For Fe2SbAs (Amm2), the biaxial strain in the (001) plane was sought at which the mean nearest-neighbour distance equals 2.4770 Å to within 0.0008 Å, using UPET 0.3.1 with PET-OMat-S. Runs can be carried out at 0, +1, +2 and +3 % and at no other settings.

Starting at 0 % gave 2.4621 Å.

It is known that stretching a crystal usually moves its atoms apart. Because the current value is too low, +1 % was chosen next, and it yielded 2.4686 Å.

Joining the last two results by a straight line puts the target at roughly +2.3 %. At +2 %, the nearest available setting, the result was 2.4728 Å.

A linear estimate from the last two results places the target near +3.0 %. The closest available setting is +3 %, which gave 2.4773 Å.

This is within the tolerance of the target, and the search was ended after four runs.